# Crystals that contain silicon: picking a crystal by its band gap

We search 10 crystals that contain silicon for a band gap of 3.67 eV within 0.10 eV, computing one candidate at a time with PBE+U in Quantum ESPRESSO.

The following table shows, for each candidate, the volume per atom that earlier calculations report.

| candidate | structure | volume per atom (Å³) |
|---|---|---|
| SnSiO4 | F-43m | 22.80 |
| SnSiO4 | Cmmm | 10.21 |
| HfSiO4 | Cmmm | 10.42 |
| Si2N2O | Cmc2_1 | 12.19 |
| HfTiSiGeO8 | I-4m2 | 11.02 |
| HfTiSi2O8 | I-4m2 | 10.62 |
| HfSiO4 | F-43m | 23.51 |
| ZrSiO4 | Cmmm | 10.54 |
| ZrSiO4 | F-43m | 23.75 |
| TiSiO4 | F-43m | 21.08 |

Among crystals that contain silicon, those with a larger volume per atom mostly have a larger band gap in earlier results, and this guides our choice. First you compute ZrSiO4 (F-43m) and get 4.89 eV. Too high, so you choose SnSiO4 (F-43m), whose volume per atom is smaller at 22.80 Å³. The calculation gives 2.79 eV. Joining the last two results by a straight line, you expect the target at a volume per atom of about 23.20 Å³. You pick HfSiO4 (F-43m), at 23.51 Å³, and get 4.71 eV. The search ends here without a match. The results so far and the rule that guides the search place the volume per atom of the wanted crystal between 22.80 Å³ and 23.51 Å³, but none of the untried candidates lies in that range. The closest result is that of SnSiO4 (F-43m), at 2.79 eV.